## Solving for pressure: the bulk modulus of PbSe (rock salt)

We look for the pressure that brings the bulk modulus of PbSe (rock salt) to 55 GPa within 2 GPa, using PBE in Quantum ESPRESSO. Only 0, 2, 4, 6 and 8 GPa are available as settings for the runs.

The first run, at 0 GPa, gives 47 GPa.
The first run uses the extreme setting and gives a value that is too low. Only settings on one side remain, so the search moves to 4 GPa, which gives 64 GPa.
A straight line through the last two runs reaches the target at about 1.9 GPa. The nearest available setting, 2 GPa, gives 56 GPa.
We accept this result, since it falls within the tolerance around the target 55 GPa. The search ends after three runs.